The goal is a crystal with a volume per atom of 25.1 Å³, within 0.5 Å³. The candidates are 10 crystals that contain palladium. We compute them one after another with r2SCAN+rVV10 in VASP.

The table below lists the known mean atomic mass of each candidate.

```json
[
  {"candidate": "Zn3Pd", "structure": "P-6m2", "mean atomic mass (u)": 75.64},
  {"candidate": "PdGeO3", "structure": "C2/m", "mean atomic mass (u)": 45.41},
  {"candidate": "MnPd3", "structure": "Cu3Au type", "mean atomic mass (u)": 93.55},
  {"candidate": "PdRh3", "structure": "Cu3Au type", "mean atomic mass (u)": 103.79},
  {"candidate": "CePdSn", "structure": "half-Heusler", "mean atomic mass (u)": 121.75},
  {"candidate": "YPd3", "structure": "Cu3Au type", "mean atomic mass (u)": 102.04},
  {"candidate": "PdN2O6", "structure": "P2_1/c", "mean atomic mass (u)": 25.60},
  {"candidate": "Ni3Pd", "structure": "R-3m", "mean atomic mass (u)": 70.62},
  {"candidate": "PdSb4", "structure": "Ccce", "mean atomic mass (u)": 118.69},
  {"candidate": "PdH12N6O4", "structure": "C2/m", "mean atomic mass (u)": 11.59}
]
```

Earlier results for crystals that contain palladium show that a higher mean atomic mass mostly goes with a larger volume per atom. This trend guides the choice of candidates. The first candidate is MnPd3. Its volume per atom comes out as 14.7 Å³. The result undershoots. A higher mean atomic mass should help, so we take PdSb4 (118.69 u). It returns 25.0 Å³. The search is complete after two runs, as this crystal meets the target within the tolerance.